Dependence of the mean nearest-neighbour distance of LiCdAu6 (P4/mmm) on shear strain between [110] and [001]

Calculations with PBEsol in VASP are used to identify the shear strain between [110] and [001] that brings the mean nearest-neighbour distance of LiCdAu6 (P4/mmm) to 2.8196 Å, within 0.0020 Å. The set of permitted settings comprises 0, +1.5, +3 and +4.5 % and nothing beyond these.

At 0 %, the first run produces a value of 2.8292 Å.

At the limit of the range the value obtained was higher than required. The search therefore moves inward to +1.5 %, for which the calculation gives 2.8190 Å. The result is therefore close enough to the target of 2.8196 Å, and the search ends after two runs.